**Search for the biaxial strain in the (001) plane that gives Hf2SiGeO8 (P-4m2) the wanted minimum direct gap**

Calculations with mBJ (VASP 6.6.1) were used to establish which biaxial strain in the (001) plane brings the minimum direct gap of Hf2SiGeO8 (P-4m2) to 4.83 eV, with a tolerance of 0.01 eV. Before these calculations, the structures had been relaxed with PBEsol. Only the settings 0, +0.5, +1 and +1.5 % were accessible in the calculations.

At +1 %, the initial value is 4.74 eV. One value that is too low does not indicate how the setting should change, so +0.5 % is tried next and gives 4.79 eV. Joining the last two runs by a straight line gives an estimate of about +0.10 %, and the closest setting that can be used, 0 %, gives 4.83 eV. The result meets the target of 4.83 eV within the tolerance, which ends the search.